## Matching a required minimum direct gap across crystals that contain aluminium

Which of the 16 crystals that contain aluminium has a minimum direct gap of 1.358 eV, within 0.100 eV? To answer this, candidates were calculated one after another with optB88-vdW in SIESTA. All calculations were carried out on structures relaxed beforehand with r2SCAN.

The mean atomic mass, which is already known for every candidate, is listed below.

```
candidate	mean atomic mass (u)
Al8Sb4As3P (C2)	60
Al2Ga2SbP3 (Amm2)	51
SrAl2SnO6 (R32)	36
SrTiAl2O6 (R32)	29
Al2In4SbP5 (Cm)	66
AlGa2Sb3 (Imm2)	89
Sc2Al2InN5 (C2/m)	33
ScNb2AlO8 (C222)	32
GaAlP2 (R3m)	40
Sc3AlN4 (C2/m)	27
SrHfAl2O6 (R32)	42
AlGaIn2S5O (Cm)	50
LaScAl2O6 (Imm2)	33
GaAlAs2 (R3m)	62
GaAlP2 (P3m1)	40
ZnAlGaS4 (I-4)	41
```

In previous work on crystals that contain aluminium, crystals with a higher mean atomic mass were found for the most part to have a smaller minimum direct gap. This observation informed the order in which candidates were examined. We began with SrAl2SnO6, for which the minimum direct gap was calculated to be 0.800 eV. Since the value was too low, Sc3AlN4 was calculated next, its mean atomic mass of 27 u being lower. The result was 1.378 eV. This crystal thus satisfies the target of 1.358 eV and concludes the search.